## Biaxial strain in the (001) plane as a handle on the band gap of Al7GaAs8 (P-4m2)

At which biaxial strain in the (001) plane does the band gap of Al7GaAs8 (P-4m2) come to 1.328 eV, within 0.020 eV? Calculations with PBE in GPAW answer this. For this exercise, the available settings are limited to 0, +1, +2 and +3 %.

We start at +2 % and obtain 1.195 eV. The value is too low. One run alone does not tell the direction, so we try +1 % next and get 1.327 eV. Since this is within the tolerance, no further runs are needed. In total the search took two runs.